At what strain along [100] under uniaxial stress does TiNbO4 (Cmmm) have a mean nearest-neighbour distance of 1.982 Å, within 0.001 Å? This is determined by calculation, using PBEsol in VASP. Only the settings -2.25, -1.5, -0.75 and 0 % are available for calculation.

At -0.75 % the result is 1.978 Å. With the current result too low, the search moves to 0 %, because stretching a crystal usually moves its atoms apart. The new value is 1.982 Å. This is within tolerance of the target, so the search ends after two runs.